Which of 14 crystals of space group R-3m that contain carbon has a c-axis Drude plasma energy of 3.65 eV, within 0.10 eV? The c-axis Drude plasma energy is calculated for one candidate at a time with r2SCAN in the unnamed code. Earlier calculations give the Fermi velocity for each candidate. They are listed below.

| candidate | mean Fermi velocity (×10⁵ m/s) |
|---|---|
| Ti2AsC | 3.57 |
| Hf2C | 3.88 |
| HfNbC2 | 6.72 |
| Ti2CO | 4.72 |
| TaVC2 | 5.02 |
| HfTaC2 | 7.89 |
| TiTaC2 | 7.14 |
| Ti2CN | 6.22 |
| TiNbC2 | 6.50 |
| TaNbC2 | 7.68 |
| NbVC2 | 4.90 |
| TiVC2 | 4.27 |
| Nb2GaC | 5.04 |
| ZrNbC2 | 6.58 |

Among crystals of space group R-3m that contain carbon, those with a higher Fermi velocity mostly have a higher c-axis Drude plasma energy. Earlier results show this. The search uses it. The search starts with NbVC2. The result is 4.94 eV. Since this exceeds the target, the search moves to a lower Fermi velocity. Ti2AsC has 3.57 ×10⁵ m/s and gives 1.67 eV. By a straight line through the last two results, the target lies near a Fermi velocity of 4.38 ×10⁵ m/s. TiVC2 comes closest among the rest (4.27 ×10⁵ m/s) and gives 5.00 eV. Joining the last two results with a straight line gives a target Fermi velocity of about 3.99 ×10⁵ m/s. Next is Hf2C, the closest left at 3.88 ×10⁵ m/s. It gives 3.64 eV. This is the crystal that was sought. The search ends.